At which biaxial strain in the (10-10) plane does the volume per atom of Ti3Ta3Al2C4 (P3m1) come to 12.80 Å³, within 0.02 Å³? The following runs with PBE in VASP 6.6.1 settle this. Runs are limited to -1, -0.5, 0, +0.5 and +1 %, and no other setting can be chosen.

We start at 0 % and obtain 12.99 Å³. So far the result is too high, and stretching a crystal usually gives it more volume. The search therefore moves to −0.5 %, on the side that corrects this, and obtains 12.90 Å³. The linear estimate from the last two runs is about −1.06 %, so the next run is at −1 %, the nearest available setting. It gives 12.81 Å³. That is close enough to 12.80 Å³ to fall within the tolerance, and the search stops after three runs.